### HgSe (zinc blende): locating a target mean nearest-neighbour distance as a function of biaxial strain in the (001) plane

The biaxial strain in the (001) plane at which the mean nearest-neighbour distance of HgSe (zinc blende) reaches 2.6395 Å, within 0.0008 Å, is determined from Stillinger-Weber calculations performed with LAMMPS. Calculations were restricted to -0.75, 0, +0.75 and +1.5 %.

An initial run at 0 % yields 2.6345 Å. The current value was too low. Given that stretching a crystal usually moves its atoms apart, a run at +0.75 % was carried out, and 2.6398 Å was found. This result is within the tolerance, so the search was concluded.